This page records a search for the biaxial strain in the (110) plane that gives Sr2ZrSnO6 (P4/m) a minimum direct gap of 6.39 eV, within 0.01 eV. All runs were made with GLLB-SC in GPAW. Prior to these calculations, the structures were relaxed with PBEsol. The runs are restricted to -1, -0.5, 0, +0.5 and +1 %.

A first run at -1 % gives 6.58 eV. Too high a value was returned by the first run, made at an extreme setting. This left settings on a single side, of which 0 % was taken next. It gave 6.45 eV. A straight line through the last two runs reaches the target at about +0.46 %. The nearest available setting, +0.5 %, gives 6.39 eV. This result is accepted, as it falls within the tolerance of the target. The search required three runs.